## Using biaxial strain in the (110) plane to adjust the mean nearest-neighbour distance of SiC (zinc blende)

Calculations with PBEsol+D3 in SIESTA 5.4.2 are used to answer one question: at which biaxial strain in the (110) plane does SiC (zinc blende) reach a mean nearest-neighbour distance of 1.8944 Å, within 0.0005 Å? The choice is restricted. Runs are possible at 0, +0.5, +1 and +1.5 %, and not at values in between.

The search begins at +1 %, and this run gives 1.8973 Å.

Here the result is too high. Since stretching a crystal usually moves its atoms apart, we can tell where to look rather than guess. The next run uses +0.5 %, and it yields 1.8944 Å. The run at +0.5 % gives 1.8944 Å, which is close enough to 1.8944 Å. The search ends after two runs.